# Biaxial strain in the (100) plane as a control on the density of HfSiSe (P4/nmm)

The aim here is to find the biaxial strain in the (100) plane at which HfSiSe (P4/nmm) attains a density of 8.80 g/cm³, to within 0.02 g/cm³. The density is computed with PBEsol in VASP. It should be kept in mind that the calculations were restricted to -1, 0, +1 and +2 %.

At 0 %, the initial run returns 9.01 g/cm³. The current value is too high, and the physics offers a clear guide here: stretching a crystal usually lowers its density. Following this, the search turns to +1 %, where the value is 8.90 g/cm³. Fitting a straight line to the last two results gives an estimate of about +1.9 %. The nearest available choice is +2 %, where the calculation returns 8.79 g/cm³. With the result now inside the tolerance, the search ends. It required three runs in all.